Mg4ZnCdO6 (P2/m): finding the pressure that gives a target electronic permittivity

The aim was an electronic permittivity of 3.80 for Mg4ZnCdO6 (P2/m), within 0.01, by varying the pressure. Calculations used PBEsol in VASP 6.6.1. Only 0, 4, 8, 12 and 16 GPa are available as settings for the runs.

A first calculation at 0 GPa yields 3.94. The result of the first run was too high. That run used a setting at the end of the range, so only one side was left to search. With 8 GPa, the value was 3.84. From a straight line through the last two results, the target lies at about 11.2 GPa. At 12 GPa, the closest setting, the value is 3.80. With 3.80 at 12 GPa, the target is met after three runs.